The task is to find, among 11 crystals of the Cu3Au type, one whose density is 8.866 g/cm³ to within 0.300 g/cm³. Each candidate is calculated separately with PBE in ABINIT 10.8.3. For all candidates, the mean atomic mass is known in advance:

| candidate | mean atomic mass (u) |
|---|---|
| AlPt3 | 153.1 |
| Cu3Pt | 96.4 |
| LiPd3 | 81.5 |
| InAg3 | 109.6 |
| PdIr3 | 170.8 |
| Pd3Ir | 127.9 |
| ZrAl3 | 43.0 |
| NiCu3 | 62.3 |
| NiMo3 | 86.6 |
| InAu3 | 176.4 |
| Fe3Ge | 60.0 |

The choice is guided by earlier results for crystals of the Cu3Au type, in which a higher mean atomic mass mostly comes with a higher density.

1. First, InAu3 is calculated. The result is 15.455 g/cm³.
2. The value exceeds the target, which points to a crystal with a lower mean atomic mass. InAg3 has 109.6 u, and its calculation gives 9.572 g/cm³.
3. From a straight line through the two latest results, we expect the target near a mean atomic mass of 101.6 u. The nearest remaining candidate is Cu3Pt, with 96.4 u, which gives 12.357 g/cm³.
4. The result for Cu3Pt moved away from the target, against the rule of thumb, so the mean atomic mass is not all that counts. The search continues. To bring the value down, we pick a crystal whose mean atomic mass is lower: Fe3Ge, at 60.0 u. The result is 8.183 g/cm³.
5. A straight line through the last two results puts the target at a mean atomic mass of about 66.0 u. Among the remaining candidates, NiCu3 comes nearest, with 62.3 u, and gives 8.892 g/cm³.

The search is therefore complete after five runs, and this crystal is the answer.